Calculations with PBE+D3(BJ) in GPAW were used to find, among 10 point defects in crystals that contain selenium, one whose change in volume per atom is 3.53 %, within 0.20 %. One candidate was calculated at a time.

The distance to the site's neighbours of each candidate is known from earlier calculations and is listed below.

| candidate | crystal structure | defect | mean distance to neighbours (Å) |
|---|---|---|---|
| Hf3SeS5 | P3m1 | Te-doped, cell of 36 atoms | 2.86 |
| GaIn3Se3S | P3m1 | Zn-doped, cell of 32 atoms | 2.52 |
| ZrSn3Se8 | P-3m1 | 4.17% I | 3.04 |
| ReMo3Se4S4 | Pm | 25% Br | 2.85 |
| In2SeS | P6_3mc | Cd-doped, cell of 32 atoms | 2.66 |
| NbWSe2S2 | P3m1 | Cr-doped, cell of 24 atoms | 2.42 |
| GaIn3Te2Se2 | P3m1 | As-doped, cell of 32 atoms | 2.48 |
| Hf4Te3Se3S2 | P3m1 | Bi-doped, cell of 36 atoms | 2.93 |
| Se | P3_221 | 5.56% P | 2.32 |
| TaNbSeS3 | P3m1 | Al-doped, cell of 24 atoms | 2.47 |

In the search, use was made of earlier results for point defects in crystals that contain selenium, which show that a larger change in volume per atom is mostly found together with a larger distance to the site's neighbours.

The first candidate taken was Cd-doped In2SeS, and its change in volume per atom came out as −0.39 %. To bring the result up, ZrSn3Se8 with 4.17% I was taken next, as its distance to the site's neighbours of 3.04 Å is larger. It gave 3.55 %. The tolerance is met, so this is the crystal that was being looked for.